The question was at which pressure the lattice parameter c of LiNbO3 (R-3c) reaches 13.49 Å, within 0.01 Å. It was answered by calculations with PBEsol in Quantum ESPRESSO. The settings at which runs are possible are limited to 0, 1.5, 3, 4.5 and 6 GPa.

At 0 GPa, the first run gave 13.65 Å.

It is known that pressure usually shortens the lattice parameters. With the current value too high, the search was therefore moved to 1.5 GPa, where 13.61 Å was found.

The last two runs, joined by a straight line, reach the target at about 6.0 GPa. The run at 6 GPa, the nearest available setting, gave 13.49 Å.

With this result the target of 13.49 Å is reached within the tolerance, and the search was ended after three runs.